The aim is to find the biaxial strain in the (001) plane at which NbAlO4 (Pbcn) has a mean nearest-neighbour distance of 1.9045 Å, within 0.0003 Å. The runs were made with SevenNet-0 in SevenNet 0.13.0. For this question the available settings are -2.4, -1.2, 0, +1.2 and +2.4 %. No other values can be computed.

The first run, at 0 %, gives 1.9029 Å. It is known that stretching a crystal usually moves its atoms apart. As the value obtained so far is too low, the search moves to +1.2 %, and the result there is 1.9046 Å.

The target, 1.9045 Å, is reached within the tolerance, so the search ends. Between the runs, the value would equal 1.9045 Å at roughly +1.13 %.